For AlSb (wurtzite), where does the ionisation energy hit 4.95 eV, to within 0.02 eV, as we vary the thickness of a film with (10-10) faces? We find out with PBEsol in Quantum ESPRESSO. Now, runs can be done at 3.8, 7.5, 11.3 and 15 Å, but not at any other setting.

We start at 11.3 Å, which gives 4.88 eV.
That's below the target. Since one run can't tell us the direction, we add a run at 15 Å, which gives 4.85 eV.
That went the wrong way, so we switch to the other side, at 7.5 Å, and get 4.94 eV.
That is within the tolerance of the target, so the search stops here.